Formation energy across crystals of space group P4/mmm: search for a target value

Using CP2K 2026.2 with PBE, candidates from 10 crystals of space group P4/mmm are calculated one by one until one has a formation energy of -1.74 eV/atom within 0.10 eV/atom.

Known values of the mean nearest-neighbour distance, from earlier calculations, for each candidate:

| candidate | mean nearest-neighbour distance (Å) |
|---|---|
| Ca2SnPCl3 | 2.88 |
| CaHf2ZnO6 | 2.20 |
| Zr2HfPb3O9 | 2.26 |
| Ba3Zr2TaO9 | 2.25 |
| Sr2TiBiO6 | 2.18 |
| BaSrTi2O6 | 2.15 |
| NaCaO2 | 2.40 |
| CsCu4Se3 | 2.63 |
| TiAl2W | 2.76 |
| NaLiH2 | 2.25 |

For crystals of space group P4/mmm, a larger mean nearest-neighbour distance has mostly gone with a higher formation energy in earlier results. The choice is guided by that.

With Ba3Zr2TaO9 as the starting point, the result is -3.17 eV/atom.

Below target, so the search moves to a larger mean nearest-neighbour distance: CsCu4Se3 at 2.63 Å gives -0.35 eV/atom.

Linear estimate: a mean nearest-neighbour distance near 2.44 Å. The closest remaining candidate is NaCaO2 at 2.40 Å, which yields -1.79 eV/atom.

With a result matching -1.74 eV/atom, this crystal is the one looked for. It took three runs.